At which biaxial strain in its plane does the band gap of WMo3S8 (single layer) come to 1.498 eV, within 0.030 eV? Runs with HSE06@PBE in GPAW were made to find out. The structures used here came from an earlier relaxation with PBE. Only the settings 0, +0.8, +1.6 and +3.2 % were available for the runs.

A first run at 0 % gave 2.187 eV. With the first run already at the end of the available settings and its result too high, only one side was left to search. The run at +1.6 % followed and gave 1.874 eV. The last two runs, joined by a straight line, met the target near +3.52 %. The next run used +3.2 %, as near as was available, and gave 1.503 eV. This was close enough to 1.498 eV, and the search was closed after three runs.

The table below records every run in the order in which it was carried out.

| strain (%) | band gap (eV) |
|---|---|
| 0 | 2.187 |
| 1.6 | 1.874 |
| 3.2 | 1.503 |